**Searching among sheets that contain hafnium for a given electron affinity**

The goal is an electron affinity of 5.286 eV, to within 0.040 eV, among 8 sheets that contain hafnium. Candidates are calculated one after another with LDA in Quantum ESPRESSO 7.5. Relaxation of the structures had been done earlier, with PBE+D3(BJ). Earlier calculations give the following band gaps for the candidates.

```
candidate          form  band gap (eV)
HfCdCl6    single layer            3.5
ZrHf2Se6       2 layers            0.3
ZrHf2S6    single layer            1.0
HfNCl      single layer            2.2
HfS2           5 layers            0.9
ZrHfS4         4 layers            0.8
ZrHfN2Cl2  single layer            2.1
HfTiS4     single layer            0.3
```

The band gap serves as a guide here, since earlier results for sheets that contain hafnium show that a larger band gap mostly comes with a smaller electron affinity.

Starting with ZrHfS4, the electron affinity comes out at 5.639 eV.

The result is above the target. We move to a larger band gap and take ZrHf2S6 (1.0 eV), which gives 5.490 eV.

The value exceeds the target, so the next candidate has a larger band gap. ZrHfN2Cl2, at 2.1 eV, gives 4.863 eV.

After three runs, the search ends without a match. The results so far and the search rule place the wanted band gap between 1.0 eV and 2.1 eV, but none of the untried candidates falls in that range. The closest result was that of ZrHf2S6, at 5.490 eV.